Which strain along [100] under uniaxial stress gives Zn4SiGeO8 (I-4) the wanted volume per atom

Here I determine the strain along [100] under uniaxial stress at which Zn4SiGeO8 (I-4) reaches a volume per atom of 11.739 Å³, within 0.005 Å³, by calculation with rigid-ion Morse in LAMMPS. I can only carry out calculations at 0, +1.5, +3 and +4.5 % and at no other setting.

The first run, at +3 %, gives 11.772 Å³. So far the value is too high. From physics, stretching a crystal usually gives it more volume. I therefore continue with 0 %, and the result is 11.703 Å³. A straight line through the last two runs reaches the target at about +1.6 %. The nearest available setting is +1.5 %, which gives 11.740 Å³. This satisfies the tolerance, so no further run is needed.